### Which of the crystals of four elements has the wanted band gap

The task is to find, among 12 crystals of four elements, one whose band gap is 1.66 eV, within 0.07 eV. I calculate candidates one by one with sX-LDA in VASP 6.6.1. The structures come from an earlier relaxation with PBEsol, not with the method used here.

Each candidate's mean atomic mass, already known beforehand, is in the table below.

```json
[
  {"candidate": "Zn4Te2SeS", "structure": "Cm", "mean atomic mass (u)": 78.5},
  {"candidate": "Cd4Te2SeS", "structure": "Cm", "mean atomic mass (u)": 102.0},
  {"candidate": "CuAg2AsSe4", "structure": "Ama2", "mean atomic mass (u)": 83.8},
  {"candidate": "Hg4Te2SeS", "structure": "Cm", "mean atomic mass (u)": 146.1},
  {"candidate": "Ba2SrRuSe6", "structure": "R-3", "mean atomic mass (u)": 93.7},
  {"candidate": "Al2GaBi2P", "structure": "Imm2", "mean atomic mass (u)": 95.4},
  {"candidate": "AlGaAsP", "structure": "Pmm2", "mean atomic mass (u)": 50.7},
  {"candidate": "Al2GaAs2P", "structure": "Imm2", "mean atomic mass (u)": 50.8},
  {"candidate": "ZnCu2SiS4", "structure": "I-4", "mean atomic mass (u)": 43.6},
  {"candidate": "CuAg2AsSe4", "structure": "I-4", "mean atomic mass (u)": 83.8},
  {"candidate": "Pb4Te2SeS", "structure": "Cm", "mean atomic mass (u)": 149.4},
  {"candidate": "Zn2GePbAs4", "structure": "C2", "mean atomic mass (u)": 88.8}
]
```

I let earlier results for crystals of four elements guide the choice. In those, the band gap is mostly smaller where the mean atomic mass is higher. My first calculation is for Al2GaBi2P and gives 0.00 eV. Since the result lies below the target, I pick ZnCu2SiS4, whose mean atomic mass is lower at 43.6 u. It gives 3.06 eV. A linear estimate places the target at a mean atomic mass near 67.3 u. Among the remaining crystals, Zn4Te2SeS with 78.5 u is closest. It gives 1.66 eV. That is within the tolerance, so this is the crystal the search was for.